We searched among 13 crystals with the rock-salt structure for one with an elastic constant C12 of 89.84 GPa, within 4.00 GPa, calculating the elastic constant C12 with PBE in the unnamed plane-wave code for one candidate at a time. The candidates and their volume per atom, taken from earlier calculations, are summarised in the following table.

```
candidate  volume per atom (Å³)
YP                        22.79
ScN                       11.48
MgTe                      26.67
MgO                        9.62
InAs                      23.74
TiC                       10.17
InN                       13.03
InP                       21.23
LaS                       25.44
SnSb                      29.64
EuO                       16.21
TlI                       45.23
KF                        19.91
```

The choice of candidates was guided by earlier results for crystals with the rock-salt structure, in which a larger volume per atom mostly goes together with a lower elastic constant C12.

We began with InP, for which the calculation yields 38.87 GPa.

This is below the target, so we turned to a crystal with a smaller volume per atom, namely MgO (9.62 Å³), which gives 89.99 GPa.

Its value matches the target of 89.84 GPa within the tolerance, so this is the crystal that was sought.